Our goal is a maximum zone-centre phonon frequency without LO shift of 265.55 cm⁻¹, within 8.00 cm⁻¹, and the candidates are 12 crystals with the Heusler structure. Each is calculated separately with PET-OMat-S using UPET.

Earlier calculations give the volume per atom of each candidate, and these values are listed in the table below.

```
candidate  volume per atom (Å³)
CsNa2P                   27.954
TiFe2Sn                  13.798
Cu2PdSn                  15.140
AlFe2Mo                  12.468
Ac2ZnPb                  33.465
Al2CuRh                  13.453
MgInPd2                  17.098
V2FeSi                   12.471
Cr2GaCo                  12.620
InFeCo2                  13.315
AlCu2Ru                  12.969
ZrAlCu2                  15.164
```

Among crystals with the Heusler structure, a larger volume per atom has mostly gone together with a lower maximum zone-centre phonon frequency without LO shift in earlier results, and the search uses this to decide which candidate to try.

For the first candidate, CsNa2P, the maximum zone-centre phonon frequency without LO shift is found to be 138.73 cm⁻¹. The result falls short of the target. We therefore choose MgInPd2, with its smaller volume per atom of 17.098 Å³, and the calculation gives 235.43 cm⁻¹. A straight line through the last two results puts the target at a volume per atom of about 13.717 Å³. Of the candidates left, TiFe2Sn comes nearest, at 13.798 Å³, and it gives 253.52 cm⁻¹. Since the value lies below the target, we turn to a crystal with a smaller volume per atom, namely Cr2GaCo with 12.620 Å³, and obtain 264.55 cm⁻¹. With that, the search is over, since this crystal matches the target within the tolerance after four runs.